Which pressure sets the elastic constant C12 of ZnO (wurtzite) to a given value

Calculations with PBEsol in Quantum ESPRESSO were used to find the pressure at which the elastic constant C12 of ZnO (wurtzite) is 145.5 GPa, within 2.0 GPa. The setting can only take the values 0, 2, 4, 6 and 8 GPa.

A first run at 0 GPa yields 126.8 GPa. Too low at the extreme setting means the remaining settings are all on one side. The next run uses 2 GPa and returns 136.5 GPa. The last two runs, joined by a straight line, reach the target at roughly 3.9 GPa. At 4 GPa, the nearest possible setting, the result is 146.5 GPa. The target was 145.5 GPa, and this result is within the tolerance, which ends the search.

Each run mentioned above is listed below, in the order it was performed.

| pressure (GPa) | C12 (GPa) |
|---|---|
| 0 | 126.8 |
| 2 | 136.5 |
| 4 | 146.5 |